Among 12 crystals that contain aluminium, we search for one whose elastic constant C12 equals 109 GPa to within 3 GPa. Each candidate is calculated in turn with LDA in CP2K 2026.2.

The formation energy of every candidate is already known from earlier calculations and is collected below.

| candidate | formation energy (eV/atom) |
|---|---|
| Al3AsP2 (P3m1) | -0.58 |
| AlIn2Sb3 (P3m1) | -0.13 |
| Al3Bi2As (P3m1) | -0.11 |
| AlGaInAs3 (P3m1) | -0.32 |
| ScAlSb2O6 (R3m) | -2.42 |
| Al3AsP2 (I-4m2) | -0.59 |
| AlAs (zinc blende) | -0.50 |
| AlIn2As3 (P3m1) | -0.28 |
| AlInCdO4 (R3m) | -2.11 |
| AlIn2Bi3 (P3m1) | 0.02 |
| AlB2AsP2 (I-4m2) | -0.20 |
| AlGaInN3 (P3m1) | -0.83 |

Earlier results for crystals that contain aluminium show that those with a higher formation energy mostly have a lower elastic constant C12. This trend guides the choice among the candidates.

Starting with AlIn2Bi3, we obtain an elastic constant C12 of 29 GPa. As the value is too low, the next candidate should have a lower formation energy. For AlInCdO4, with -2.11 eV/atom, the calculation gives 128 GPa. As the value is too high, the next candidate should have a higher formation energy. For AlGaInN3, with -0.83 eV/atom, the calculation gives 109 GPa. This crystal is therefore the one being looked for, and the search stops.